At which thickness of a film with (010) faces does the ionisation energy of Al3GaAs3P (Cm) come to 5.352 eV, within 0.002 eV? We answer this with calculations using PBE in Quantum ESPRESSO 7.5. Calculations were possible only at 4, 6, 8 and 10 Å.

Starting with 8 Å, we get 5.347 eV.

The value is below the target. With only one run we cannot tell which direction helps, so we try 4 Å as well, which gives 5.613 eV.

The runs at 4 Å and 8 Å lie on either side of the target, so we go to 6 Å between them, which gives 5.353 eV.

The result is within the tolerance, so the search is complete after three runs in total.